One at a time, 11 films with (010) faces are examined with PBEsol in SIESTA 5.4.2 to find a crystal whose ionisation energy comes to 7.155 eV, within 0.080 eV. Before these calculations, the structures were relaxed with a different method, PBE. The following table gives the band gap for every candidate, taken from earlier calculations.

| candidate | crystal structure | film | band gap (eV) |
|---|---|---|---|
| Zn4CdTeS4(010) | R3m | 8.0 Å | 1.854 |
| Ga3InAs4(010) | Cm | 6.2 Å | 0.931 |
| HfSiO4(010) | Cmmm | 9.8 Å | 0.994 |
| AlIn4SbP4(010) | Cm | 8.4 Å | 1.267 |
| TaNbO5(010) | Cm | 3.9 Å | 2.604 |
| Al2GaIn2P5(010) | Cm | 4.0 Å | 2.013 |
| ZrHfO4(010) | Pc | 15.9 Å | 3.644 |
| TiSiO4(010) | Cmmm | 12.7 Å | 1.056 |
| MgSiP2(010) | Pna2_1 | 12.1 Å | 1.649 |
| YInB2N4(010) | Cm | 4.3 Å | 0.615 |
| AlGa5P6(010) | Cm | 5.8 Å | 0.436 |

The choice of candidates is guided by a trend seen in earlier results for films with (010) faces, in which a larger band gap is mostly accompanied by a higher ionisation energy.

1. For Al2GaIn2P5(010), the first crystal examined, the result is 5.640 eV.
2. With the value below the target, ZrHfO4(010) is chosen for its larger band gap of 3.644 eV. Its result is 7.136 eV.

This crystal fulfils the requirement, and no further candidates need to be examined.